The task is to find the pressure at which TaPtSe4 (P2/m) has a volume per atom of 21.49 Å³, within 0.10 Å³. Calculations with PBE+D3(BJ), run in VASP, provide the answer. The available runs cover 0, 1, 2 and 3 GPa and nothing in between.

A first run at 3 GPa returns 20.44 Å³.

So far the result is too low, and pressure lowers the volume per atom. That points the search toward 2 GPa, where the value becomes 20.79 Å³.

Treating the change between the last two runs as linear, we expect the target near 0.0 GPa. The run at 0 GPa, the nearest available, gives 21.73 Å³.

Since the target falls between the values at 0 GPa and 2 GPa, we try 1 GPa, which sits between them, and get 21.21 Å³.

The result for 0 GPa and the result for 1 GPa lie on either side of 21.49 Å³, and these two settings are neighbours, so nothing in between is available. Neither value is within the tolerance. The closest is 21.73 Å³, obtained with 0 GPa, and a straight line between the two results reaches the target at about 0.5 GPa.